For MgPbSeS (R3m), the share of Pb replaced by Sn giving a lattice parameter c of 7.0701 Å within 0.0050 Å is sought by calculation (PET-OMat-S, UPET). Settings that can be run are limited to 0, 33.3, 66.7 and 100 %.

First run at 33.3 %: 7.1542 Å.

Above target. To find the direction, a second run at 100 %: 7.0732 Å. That meets the target: at 100 %, 7.0732 Å, after two runs.